For RbKIBr (R3m), the strain along [0001] under uniaxial stress is sought at which the transverse strain comes to 0.22 % (within 0.04 %). Calculations with LDA in CP2K were used for this. It should be kept in mind that calculations are possible at -1, -0.5, +0.5 and +1 % and at no other settings.

The first run, at +0.5 %, gives −0.18 %.

The value so far is too low. Since a crystal that is stretched in one direction usually shrinks across it, the next run uses −0.5 %, which gives 0.20 %.

That lies within the tolerance, and no further runs were needed.